Calculations with VASP 6.6.1 at the PBE level were used to find the pressure for which the lattice parameter a of W3Si5Ge (Fmm2) lies within 0.0050 Å of 4.5668 Å. Only a fixed set of settings could be run, namely 0, 4, 8, 12 and 16 GPa.

I began at 16 GPa, which gave 4.4898 Å. The last result was too low, and because pressure usually shortens the lattice parameters, the following run used 8 GPa. It returned 4.5393 Å.

A linear estimate from the last two results puts the target near 3.6 GPa. I used the closest available setting, 4 GPa, which gave 4.5668 Å. This falls within the tolerance, and the search was complete.